## Screening crystals of space group Pm by minimum direct gap

Among 9 crystals of space group Pm, the aim is to find one with a minimum direct gap of 4.2 eV, within 0.1 eV, by calculating the minimum direct gap with PBE+D3(BJ) in SIESTA 5.4.2 for one candidate after another. Prior to the calculations, PBEsol was used to relax the crystal structures. The table below lists the mean atomic mass, already known, for each candidate.

| candidate | mean atomic mass (u) |
|---|---|
| SiGeSnN4 | 39.35 |
| Al2GaInS6 | 43.09 |
| Ga3AlN4 | 36.52 |
| SiGe4SnN8 | 39.24 |
| Al2GaInSe6 | 71.23 |
| Si5GeN8 | 23.22 |
| Al2GaInO6 | 33.45 |
| Ge2SiN4 | 32.77 |
| MgCd2HgTe4 | 120.01 |

For crystals of space group Pm, earlier results indicate that the minimum direct gap is mostly smaller where the mean atomic mass is higher. The search uses this as a guide.

First comes Al2GaInS6, with a minimum direct gap of 1.5 eV. With the result below the target, Si5GeN8 is chosen for its lower mean atomic mass of 23.22 u. It gives 4.2 eV. Since this is within the tolerance of the target value, this crystal is the one that was looked for, found after two runs.